The goal is to find, among 11 crystals that contain zirconium, one with a volume per atom of 13.955 Å³ ± 0.200 Å³. Each candidate is calculated with rigid-ion Morse in LAMMPS 22 Jul 2025.

The mean atomic mass of each candidate is already known:

```
candidate,structure,mean atomic mass (u)
Li2MgZrO4,I-4m2,24
ZrSiO4,I4_1md,31
Zr2GeSnO8,P2/m,42
ZrSi3O8,C2/m,25
ZrO2,Pca2_1,41
Zr2SiGeO8,P2/m,34
CaZrO3,cubic perovskite,36
Mg2ZrTi3O10,Cm,28
ZrGe3O8,P2/c,36
MgZrAl2O6,R32,27
ZrSiO4,Pmma,31
```

In earlier results for crystals that contain zirconium, the volume per atom is mostly larger where the mean atomic mass is higher. The search relies on this within these crystals.

We start with Li2MgZrO4. Its volume per atom comes out as 9.907 Å³.

The result is below the target. We move to a higher mean atomic mass and try ZrSiO4 (I4_1md) (31 u), which gives 10.728 Å³.

The value falls short. CaZrO3, with a higher mean atomic mass of 36 u, is tried next and gives 14.031 Å³.

This is the crystal the search was looking for.